**Finding a crystal with a set volume per atom among crystals of the NiAs type**

Which of 11 crystals of the NiAs type has a volume per atom of 24.19 Å³, within 0.50 Å³? The volume per atom is calculated with CHGNet 0.3.0 in the chgnet package, one candidate at a time.

The candidates and their known mean atomic mass:

| candidate | mean atomic mass (u) |
|---|---|
| HfC | 95.3 |
| NbAs | 83.9 |
| NiS | 45.4 |
| TaN | 97.5 |
| MnTe | 91.3 |
| ZrTe | 109.4 |
| FeSb | 88.8 |
| PbTe | 167.4 |
| VP | 41.0 |
| NbC | 52.5 |
| VN | 32.5 |

The mean atomic mass serves as a guide here, since earlier results for crystals of the NiAs type show that a higher mean atomic mass mostly comes with a larger volume per atom. The first candidate is NiS, with a volume per atom of 13.29 Å³. The result is below the target. We move to a higher mean atomic mass and take TaN (97.5 u), which gives 10.73 Å³. The result for TaN moved away from the target, against the rule of thumb, so the mean atomic mass is not all that matters. Since that is too low, PbTe, with a higher mean atomic mass of 167.4 u, is next. Result: 35.56 Å³. Since that is too high, ZrTe, with a lower mean atomic mass of 109.4 u, is next. Result: 24.19 Å³. That is the crystal sought. Search complete after four runs.